## A hunt through crystals that contain gallium for a given formation energy

Candidate by candidate, WC calculations in Quantum ESPRESSO 7.5 test 13 crystals that contain gallium for a formation energy within 0.0700 eV/atom of -0.3634 eV/atom. Each candidate's mean nearest-neighbour distance comes from earlier calculations and appears in the table below.

```
candidate,structure,mean nearest-neighbour distance (Å)
GaBAsP,Pmm2,2.14
KGaHg2,F-43m,3.18
Sc3GaO,Pm-3m,2.33
AlGa2InAs2N2,P3m1,2.15
Ga2BSbAs2,P3m1,2.29
ZnGa2,fluorite,2.59
Ga3InP4,P-43m,2.39
KGaIn2,F-43m,3.21
AlGaCu2O4,P-3m1,1.88
AlGaAsN,P3m1,2.09
Ga3InSb4,P-43m,2.68
Ga2MoO6,P4_2/mnm,1.92
YGaCO,P6_3mc,2.06
```

In earlier results for crystals that contain gallium, candidates whose mean nearest-neighbour distance is larger mostly have a formation energy that is higher. This guides which one the search tries.

We begin with KGaHg2, which gives -0.0164 eV/atom. Since the value lies above the target, we choose Ga3InSb4 for its smaller mean nearest-neighbour distance, 2.68 Å. Its result is -0.0981 eV/atom. Too high. We turn to ZnGa2, whose mean nearest-neighbour distance is smaller at 2.59 Å, and obtain 0.0234 eV/atom. Here the rule of thumb fails: ZnGa2 lands further from the target, and the mean nearest-neighbour distance proves only a rough guide. The search continues. To bring the value down, we try Ga3InP4, with a mean nearest-neighbour distance of 2.39 Å, which is smaller. It returns -0.3330 eV/atom. The result meets the target of -0.3634 eV/atom, so this crystal is the answer.